Among 11 crystals that contain lead, a crystal is sought whose longitudinal speed of sound lies within 0.10 km/s of 2.61 km/s. The longitudinal speed of sound is obtained candidate by candidate from r2SCAN calculations in VASP 6.6.1. The candidates and their volumes per atom, as known from earlier calculations, are summarised below.

```
candidate                  volume per atom (Å³)
Pb2SeS (P4/mmm)                          28.131
BaSrPb4 (P2_1/m)                         36.530
Pb2TeSe (P4/mmm)                         32.121
TiPbBi2O6 (R3)                           14.940
PbGeO3 (cubic perovskite)                11.272
Pb4Te2SeS (Pmmm)                         31.714
Sc3PbC (Pm-3m)                           18.887
PbSbAsO6 (P312)                          13.730
SiPbO3 (cubic perovskite)                10.104
Pb2SeS (P-3m1)                           28.045
SrNb2PbO6 (Fm-3m)                        13.270
```

For crystals that contain lead, a larger volume per atom has mostly been accompanied by a lower longitudinal speed of sound in earlier results. This relation is used to direct the search.

The search started from PbSbAsO6, for which the calculated longitudinal speed of sound is 5.33 km/s.

As the value is too high, the search moved to a larger volume per atom, taking Pb4Te2SeS (31.714 Å³). The outcome was 3.27 km/s.

The last result is too high, so a crystal with a larger volume per atom was taken next: BaSrPb4, with a volume per atom of 36.530 Å³. It gave 2.64 km/s.

The result matches the target of 2.61 km/s, so this is the crystal that was looked for.